Controlling the density of InAuSn3 (Cc) by biaxial strain in the (100) plane

At what biaxial strain in the (100) plane does the density of InAuSn3 (Cc) reach 8.75 g/cm³ within 0.01 g/cm³? Runs with PET-MAD-S 1.6 in UPET 0.3.1 settle this. Calculations are available only at -0.5, 0, +0.5 and +1 %, so the answer must be chosen from these settings.

Starting at 0 % gives 8.81 g/cm³. The value so far is too high. Since stretching a crystal usually lowers its density, the next run uses +0.5 %, which gives 8.78 g/cm³. From a linear estimate based on the last two runs, the target should lie near +1.00 %. The run at +1 %, the nearest available setting, gives 8.75 g/cm³. This meets the target of 8.75 g/cm³ within the tolerance, and no further runs are needed.